This section seeks the strain along [110] under uniaxial stress for which BaIn2 (P4/nmm) attains a maximum zone-centre phonon frequency without LO shift of 130.8 cm⁻¹, allowing a deviation of 0.4 cm⁻¹. The maximum zone-centre phonon frequency without LO shift is calculated with PBEsol using VASP. Runs were possible at -4.5, -3, -1.5 and 0 % only, and the discussion below is confined to these settings.

The search begins at 0 %, where the result is 128.7 cm⁻¹. The value obtained at the extreme setting used first is too low. This leaves only the settings on one side to be examined, beginning with -3 %, for which the calculation gives 132.5 cm⁻¹. A linear estimate based on the last two runs places the target near -1.7 %. The closest setting that can be used is -1.5 %, and there the result is 130.9 cm⁻¹. With this result, the target of 130.8 cm⁻¹ is met within the tolerance, and the search concludes after three runs.